Finding the biaxial strain in the (110) plane that gives CaHg (CsCl type) a chosen Fermi velocity

We want the Fermi velocity of CaHg (CsCl type) to come to 7.76 ×10⁵ m/s, give or take 0.03 ×10⁵ m/s, by changing the biaxial strain in the (110) plane. Each run is a calculation with PBEsol in VASP 6.6.1. Only the following settings are available for runs: 0, +1, +2 and +3 %.

The first run, at 0 %, gives 7.89 ×10⁵ m/s.

The result at the extreme setting exceeds the target, which leaves settings on a single side. Of these, +1 % is the next to run, and it returns 7.77 ×10⁵ m/s. That is within the tolerance, and the search is complete.